# A target minimum direct gap among crystals that contain barium

Problem: which of 11 crystals that contain barium has a minimum direct gap of 3.7 eV, within 0.1 eV? The minimum direct gap is calculated with vdW-DF-cx in SIESTA 5.4.2, one candidate at a time.

For each candidate, the formation energy is already available from previous calculations:

\begin{tabular}{lrr}
\hline
candidate & structure & formation energy (eV/atom) \\
\hline
Ba2Br2O & Ibam & -2.8581 \\
Ba3SeO2 & I4/mmm & -2.4430 \\
BaS & CsCl type & -2.2835 \\
Ba2I2O & Ibam & -2.6797 \\
BaHf2PbO6 & Amm2 & -3.2994 \\
BaSrHf2O6 & P4/mmm & -3.6489 \\
Ba2Cl2O & Ibam & -2.9794 \\
BaS & P6\_3/mmc & -2.2285 \\
Ba3ZrSn2O9 & P4/mmm & -2.9128 \\
Ba2CuO2F & R-3m & -2.5446 \\
BaMgAsF & P4/nmm & -2.2550 \\
\hline
\end{tabular}

Among crystals that contain barium, a higher formation energy has mostly gone with a smaller minimum direct gap in earlier results. The search uses this as a guide.

1. The search begins with Ba2Br2O, which gives 3.5 eV.
2. To raise the result, Ba2Cl2O is taken next, with a lower formation energy of -2.9794 eV/atom. It gives 3.8 eV.

With 3.8 eV, Ba2Cl2O fulfils the condition after two runs.